Target: a mean nearest-neighbour distance of 1.9891 Å for AlGaIn2O6 (R3), within 0.0010 Å. The biaxial strain in the (0001) plane is varied. Runs use PET-OMAD-S+D3(BJ) in UPET 0.3.1. Runs are available only at 0, +0.8, +1.6 and +2.4 %.

The first run is at 0 %. It gives 1.9670 Å. Current value: too low. It is known that stretching a crystal usually moves its atoms apart. That points to +0.8 %, which gives 1.9744 Å. A straight line through the two latest runs meets the target at about +2.39 %. At +2.4 %, the nearest setting, the run gives 1.9897 Å. This meets the target of 1.9891 Å. No further runs.